**Target in-plane stress for LuAgS2 (I4_1/amd), varying the biaxial strain in the (100) plane**

Goal: find the biaxial strain in the (100) plane at which the in-plane stress of LuAgS2 (I4_1/amd) reaches −1.730 GPa, within 0.200 GPa. Calculations with r2SCAN in the unnamed plane-wave code answer this. The settings open to us are limited to -1.6, -0.8, +0.8 and +1.6 %.

Starting at +1.6 %: 1.533 GPa. Next run: −0.8 %, chosen because the value is too high and more stretching needs more tensile stress. It gives −1.017 GPa. Following a straight line through the last two runs, about −1.47 % should hit the target. At −1.6 %, the nearest setting available, the result is −2.150 GPa. No available setting gives −1.730 GPa within the tolerance. Between the neighbours −1.6 % and −0.8 % it would be reached at about −1.30 %, judging by a straight line through their results. Closest run: −1.6 %, −2.150 GPa.